Target density for Si5GeN8 (Pm): a scan over biaxial strain in the (010) plane

At which biaxial strain in the (010) plane does Si5GeN8 (Pm) have a density of 3.536 g/cm³, to within 0.006 g/cm³? We address this with PBEsol calculations in VASP. Only the settings -0.5, 0, +0.5 and +1 % were available for the runs.

A first calculation at +1 % returns 3.523 g/cm³.
The value obtained so far is too low. Since stretching a crystal usually lowers its density, the search moves to 0 %. This run gives 3.580 g/cm³.
The target lies between the results at 0 % and +1 %. The next run is at +0.5 %, between them. It gives 3.551 g/cm³.
Between +0.5 % and +1 % there is no further setting to try. The target of 3.536 g/cm³ falls between their results, yet neither is close enough. Of the two, +1 % comes closest with 3.523 g/cm³. A straight line through both results crosses the target at roughly +0.77 %.